## Screening crystals of three elements for a required mean nearest-neighbour distance

Among 10 crystals of three elements, we want the one whose mean nearest-neighbour distance lies within 0.03 Å of 2.68 Å. We calculate the mean nearest-neighbour distance for one candidate at a time with r2SCAN, using VASP. The table below gives the known mean atomic mass of each candidate.

```
candidate  structure  mean atomic mass (u)
AlIn5N6         P3m1                 57.09
BiVO4         I4_1/a                 53.99
Mg2SnO4       spinel                 33.05
Mg2TeSe       Pmn2_1                 63.80
Ba3P2S8        P-3m1                 56.19
Zr3SnO8         C2/m                 43.36
InAuS2          R-3m                 93.98
In2CdTe4         I-4                121.78
CsGeI3           R3m                117.25
CuAgSe          Cmcm                 83.46
```

We rely on a trend seen earlier for crystals of three elements: where the mean atomic mass is higher, the mean nearest-neighbour distance is mostly larger as well. This helps decide which candidate comes next.

Starting with Zr3SnO8, we obtain 2.08 Å. That is below the target, so the next candidate should have a higher mean atomic mass: InAuS2, whose mean atomic mass is 93.98 u. It gives 2.37 Å. Since the value is too low, the next choice is CsGeI3, whose mean atomic mass of 117.25 u is higher. It yields 3.05 Å. Result of the search: no match. The values computed so far, read against the search rule, place the required mean atomic mass between 93.98 u and 117.25 u. None of the candidates we have not yet tried lies in that range. The value for InAuS2, 2.37 Å, was the closest.